The aim was to find, among 10 films that contain titanium, a crystal with an electron affinity of 6.99 eV within 0.10 eV. Calculations used LDA in CP2K 2026.2, one candidate after another. All structures were first relaxed with PBE. The table below lists the band gap of each candidate from earlier calculations.

```
candidate       crystal structure    film  band gap (eV)
TiO2(100)                P4_2/mnm   9.3 Å          2.281
TiGeO4(100)                  Cmmm   9.7 Å          0.811
ZrTiPb2O6(010)               Amm2  12.0 Å          2.329
TiZnO3(0001)                  R-3  18.8 Å          3.019
MgTiO3(001)                  C2/m  11.8 Å          2.280
TiSiC2(10-10)              P6_3mc   5.6 Å          0.955
TiSnPb2O6(010)               Amm2  16.0 Å          1.918
TiSiO4(010)                  Cmmm   6.4 Å          1.284
MgTi2O5(001)                 Cmcm   5.1 Å          2.600
Ti3Se4(0001)               P6_3/m   5.3 Å          0.170
```

Earlier results for films that contain titanium show that those with a larger band gap mostly have a smaller electron affinity. We used this to guide the choice. We began with ZrTiPb2O6(010), which gives 3.34 eV. To raise the result, we chose TiGeO4(100), whose band gap is smaller (0.811 eV). This gives 6.96 eV. Its value matches 6.99 eV within the tolerance, so this crystal is the one we looked for.